### Screening of phosphorus-doped crystals for a given change in volume per atom

Which of 11 phosphorus-doped crystals has a change in volume per atom of 0.8 %, within 0.1 %? Change in volume per atom is calculated for one candidate at a time with MACE-MPA-0+D3(BJ) in MACE 0.3.16. Earlier calculations give the following distance to the site's neighbours for each candidate.

```
candidate     crystal structure                     defect  mean distance to neighbours (Å)
Ga3InTeSe3                 P3m1  P-doped, cell of 32 atoms                             2.48
AlCuO2                 P6_3/mmc  P-doped, cell of 32 atoms                             2.20
PtSnS4                     P3m1  P-doped, cell of 24 atoms                             2.37
MnCdTe2                      Cm  P-doped, cell of 32 atoms                             2.43
ZrTiS4                    P-3m1  P-doped, cell of 24 atoms                             2.58
WMo3Se2S6                  P3m1  P-doped, cell of 36 atoms                             2.39
SnSeS                      P3m1  P-doped, cell of 27 atoms                             2.60
Sb2As2Te3Se3                R3m  P-doped, cell of 30 atoms                             2.77
PtSn2S6                    C2/m  P-doped, cell of 27 atoms                             2.49
ZrHf2Se6                  P-3m1  P-doped, cell of 36 atoms                             2.52
Bi2Te3                     R-3m  P-doped, cell of 35 atoms                             2.76
```

Earlier results for phosphorus-doped crystals show that those with a larger distance to the site's neighbours mostly have a smaller change in volume per atom. This guides the choice of candidates.

Candidate 1: P-doped Ga3InTeSe3, result -0.3 %. Since the value is below the target, P-doped PtSnS4 is chosen for its smaller distance to the site's neighbours (2.37 Å). Result: 0.8 %. The crystal sought has been found, after two runs.